The density of HfN (rock salt) is to be brought to 13.67 g/cm³, within 0.06 g/cm³, by adjusting the share of N replaced by C. Each setting is calculated with PBE using VASP. Calculations are available only at the following settings: 0, 33.3, 66.7 and 100 %.

The first setting tried is 66.7 %, and the value there is 12.95 g/cm³. This is too low, and one run does not show which way to move, so a second run is made at 0 %. It gives 13.71 g/cm³. This value is acceptable, being within the tolerance, and the search concludes with two runs in all.